This section follows a search among 11 crystals of two elements for an entropy at 298 K of 30 J/(K·mol of atoms), within 1 J/(K·mol of atoms), in which the candidates are calculated one at a time with PBEsol in VASP 6.6.1.

The table below gives the mean nearest-neighbour distance of every candidate, taken from earlier calculations.

| candidate | mean nearest-neighbour distance (Å) |
|---|---|
| NbN (NiAs type) | 2.1929 |
| HfO2 (P2_1/c) | 2.0654 |
| Rh3Ir (Cu3Au type) | 2.6809 |
| Na3Sb (Fm-3m) | 3.2241 |
| YC2 (I4/mmm) | 1.6761 |
| Si3C (P-3m1) | 2.0168 |
| OsTe2 (Pa-3) | 2.6450 |
| AlCu (WC type) | 2.5689 |
| YAl (CsCl type) | 3.0870 |
| Si3Ge (R3m) | 2.3629 |
| CrSi2 (P6_422) | 2.4535 |

Earlier results for crystals of two elements show that those with a larger mean nearest-neighbour distance mostly have a higher entropy at 298 K as well, and this guides the choice among the candidates.

The first candidate is Si3Ge, whose entropy at 298 K comes out as 22 J/(K·mol of atoms). This is too low, so a crystal with a larger mean nearest-neighbour distance comes next: Rh3Ir, whose mean nearest-neighbour distance is 2.6809 Å. It gives 32 J/(K·mol of atoms). On a linear estimate from the last two results, the target corresponds to a mean nearest-neighbour distance of roughly 2.6173 Å. The closest remaining candidate is OsTe2, at 2.6450 Å, which yields 33 J/(K·mol of atoms). Contrary to the rule of thumb, OsTe2 takes the result further from the target, which shows that the mean nearest-neighbour distance is not the only factor at work. We continue the search all the same. Being too high, this points towards a smaller mean nearest-neighbour distance. The candidate CrSi2, with a mean nearest-neighbour distance of 2.4535 Å, gives 17 J/(K·mol of atoms). The last two results, read as a straight line, place the target at a mean nearest-neighbour distance of about 2.6091 Å. This points to AlCu, the nearest of the remaining candidates at 2.5689 Å, which gives 30 J/(K·mol of atoms). With this value inside the tolerance, the crystal in question has been found.